# Searching crystals of space group R-3m that contain fluorine for a chosen minimum direct gap

The task: find, among 8 crystals of space group R-3m that contain fluorine, a crystal whose minimum direct gap comes within 0.20 eV of 6.47 eV. SIESTA 5.4.2 computes one candidate after the other with WC.

Earlier work has calculated the volume per atom for all candidates. The table lists them.

| candidate | volume per atom (Å³) |
|---|---|
| Na4LiF5 | 11.76 |
| LuSF | 18.00 |
| BaGeF6 | 13.84 |
| LuTeF | 22.62 |
| Rb4LiF5 | 19.32 |
| K4LiF5 | 16.62 |
| LaOF | 15.68 |
| BaPbF6 | 15.82 |

Among crystals of space group R-3m that contain fluorine, a larger volume per atom mostly goes with a smaller minimum direct gap, according to earlier results. The search uses this to pick its next candidate. LaOF goes first, with a minimum direct gap of 4.26 eV. The result falls short. The next candidate, Na4LiF5, has a smaller volume per atom of 11.76 Å³ and yields 6.38 eV. This crystal fits the target, and the search finishes after two runs.